Selecting among films that contain oxygen by electron affinity

Among 11 films that contain oxygen, we want the one whose electron affinity lies within 0.200 eV of 1.691 eV. We calculate the electron affinity for one candidate at a time with LDA, using VASP 6.6.1.

The table below lists the band gap of each candidate, taken from earlier calculations.

```
candidate      crystal structure                   film  band gap (eV)
AgTcO4(001)               I4_1/a                  5.5 Å           1.04
Ge3S2O4(101)                   –  7 Å, S at the surface           1.09
LaLuO3(100)                 Pnma                  5.9 Å           2.99
TiZnMoO6(010)                 Cm                  3.7 Å           2.82
TiSiO4(010)                 Cmmm                  9.4 Å           0.53
MgO(001)               rock salt                  8.3 Å           3.72
ScTaO4(001)                 P2/c                  7.6 Å           2.92
CdO(110)             zinc blende                 14.2 Å           0.27
ZrTi3O8(010)                Cmmm                  9.8 Å           1.51
Ga2O3(100)                  C2/m                 17.7 Å           2.38
La2YScO6(010)                 Cm                  5.6 Å           2.59
```

For films that contain oxygen, previous results indicate that the electron affinity mostly falls as the band gap rises: a larger band gap tends to mean a smaller electron affinity. The choice of candidate follows this trend.

First up is Ga2O3(100), with a calculated electron affinity of 4.920 eV. Since the value is too high, the next choice is MgO(001), whose band gap of 3.72 eV is larger. It yields 1.792 eV. This crystal falls within the tolerance of the target, so the search ends with it.